# Finding the biaxial strain in the (0001) plane that gives Si5GeSnC5 (R3) the volume per atom we want

This example shows how to search for the biaxial strain in the (0001) plane that brings the volume per atom of Si5GeSnC5 (R3) to 13.253 Å³, within 0.050 Å³. Each run is a PBE calculation in VASP. Each calculation has to use one of the settings listed here: -2, -1, 0, +1 and +2 %.

A first run at 0 % returns 12.878 Å³. At the moment the value is too low. It helps to recall that stretching a crystal usually gives it more volume. Following this, we choose +2 %, and the result is 13.347 Å³. Because the target sits between the results at 0 % and +2 %, we run at +1 % next. The result is 13.111 Å³. So no available setting is close enough. The target of 13.253 Å³ lies between the results of the neighbouring settings +1 % and +2 %, both outside the tolerance. We report +2 % as the closest, with 13.347 Å³, and note that a straight line between the two results reaches the target at about +1.6 %.